Which pressure brings the band gap of Na2O (antifluorite) to 2.269 eV? We accept anything within 0.020 eV. To find out, we run PBEsol in VASP. There are runs at 0, 2.5, 5 and 7.5 GPa. Those are the only settings we can use.

The first run is at 0 GPa. It gives 1.944 eV. At the extreme setting used first, the computed value is too low. The remaining settings lie on a single side, and 5 GPa is taken next. It gives 2.275 eV. This is close enough to 2.269 eV. We are done, after two runs.